# GaInCu2O4 (P-3m1): biaxial strain in the (0001) plane required for a given minimum direct gap

We look for the biaxial strain in the (0001) plane at which GaInCu2O4 (P-3m1) has a minimum direct gap of 0.98 eV, within 0.01 eV. The runs use PBE+D4 in VASP 6.6.1. The set of settings for which results can be obtained is limited to -2.4, -1.2, 0, +1.2 and +2.4 %.

At 0 %, the first run yields 0.96 eV.

The value lies below the target. With only one run, the direction is unknown, so -1.2 % is tried next. It yields 0.98 eV.

The tolerance is met, so no further run is needed.